Among 14 crystals that contain barium, one is sought whose Young's modulus is 247.0 GPa within 8.0 GPa. Calculations with SevenNet-l3i5 in SevenNet are run on one candidate after another. From earlier calculations, we already know the volume per atom of every candidate. The table lists them.

```
candidate                  volume per atom (Å³)
Ba2HfNbO6 (P4/mmm)                        14.62
Ba2MnHgO4 (P4/mmm)                        18.57
Ba2ScTaO6 (P4/mmm)                        14.46
BaGeO3 (cubic perovskite)                 12.68
BaCaHf2O6 (Pmm2)                          14.42
BaTaO3 (cubic perovskite)                 14.09
BaCa2As2 (Cmc2_1)                         31.72
Ba3MgZn2B3O9F3 (R3)                       14.17
Ba3SrMn4O12 (P-3m1)                       13.21
BaSr2Hf3O9 (P4/mmm)                       14.41
BaCoCuAs2 (I-4m2)                         20.61
BaCNClO (P2_1/m)                          20.27
Ba3HfSn2O9 (P-3m1)                        14.72
BaSrHf2O6 (Pmc2_1)                        14.45
```

The choice is guided by earlier results for crystals that contain barium. There, crystals with a larger volume per atom mostly had a lower Young's modulus. Candidate one is BaTaO3, which gives 204.3 GPa. That is below the target. A crystal with a smaller volume per atom should help, so BaGeO3 (12.68 Å³) is next, giving 243.6 GPa. This is the crystal we were looking for, so the search stops here.